At what pressure does the minimum direct gap of LiBr (rock salt) come to 6.61 eV, within a tolerance of 0.08 eV? This is settled by calculations at the r2SCAN level in VASP. Calculations are, however, available only at 0, 1.5, 3 and 6 GPa, so the answer must be drawn from these settings alone.

We begin at 0 GPa, which gives 5.99 eV. 1.5 GPa is taken next, because the first run, made at the outermost setting, returned a value that was too low and so left only one direction open. The value at 1.5 GPa is 6.23 eV. Taking the last two results to lie on a straight line gives an estimate of about 3.9 GPa, and the run is made at the nearest available setting, 3 GPa. It gives 6.47 eV. Continuing in the same direction to 6 GPa, one obtains 6.87 eV. Thus no available setting reproduces the target of 6.61 eV to within the tolerance. It lies between the values obtained for the adjacent settings 3 GPa and 6 GPa. The closer is 3 GPa, with 6.47 eV, and interpolating in a straight line between the two gives about 4.1 GPa.